Adjustment of biaxial strain in the (100) plane to set the volume per atom of PdRuGe2 (Pmn2_1)

The aim was to find the biaxial strain in the (100) plane at which the volume per atom of PdRuGe2 (Pmn2_1) reached 15.49 Å³, within 0.02 Å³. This was answered with r2SCAN calculations in GPAW 26.7.0. Runs were possible only at the following settings: -1.5, -0.75, 0, +0.75 and +1.5 %.

The search began at -0.75 %, which gave 15.17 Å³. The value so far was too low. Since stretching a crystal usually gives it more volume, the next run used +0.75 %, which gave 15.38 Å³. From the last two runs, a linear estimate pointed to about +1.54 %. At +1.5 %, the nearest setting available, the result was 15.50 Å³. That met the target of 15.49 Å³ within the tolerance, so the search stopped.